# ZrNCl (R-3m): pressure needed for a given lattice parameter a

The pressure is sought at which the lattice parameter a of ZrNCl (R-3m) comes to 3.6061 Å, to within 0.0020 Å. Runs use SevenNet-0+D3(BJ) with SevenNet 0.13.0. The answer is limited to the computed settings, which are 0, 1.5, 3 and 4.5 GPa.

At 0 GPa, the starting point, the result is 3.6204 Å. The value so far is too high. Since pressure usually shortens the lattice parameters, the next run uses 1.5 GPa, which gives 3.6061 Å. This value is close enough to 3.6061 Å, so no further runs are needed. Total: two runs.